For CdCl2 (R-3m), we look for the biaxial strain in the (0001) plane at which the density equals 4.078 g/cm³ to within 0.008 g/cm³. Each run uses revPBE+D3(BJ) in CP2K. Only the settings 0, +1, +2 and +3 % can be computed, and the search is restricted to them.

A first run at 0 % yields 4.137 g/cm³.

Setting +2 % is tried next and gives 4.058 g/cm³. The choice follows from the last result being too high, since stretching a crystal usually lowers its density.

Since the target falls between the values at 0 % and +2 %, the next run is at +1 %. The result is 4.097 g/cm³.

The search ends without a match. Settings +1 % and +2 % are neighbours, and their results enclose 4.078 g/cm³, yet both fall outside the tolerance. Closest is +1 % at 4.097 g/cm³. Linear interpolation puts the target near +1.5 %.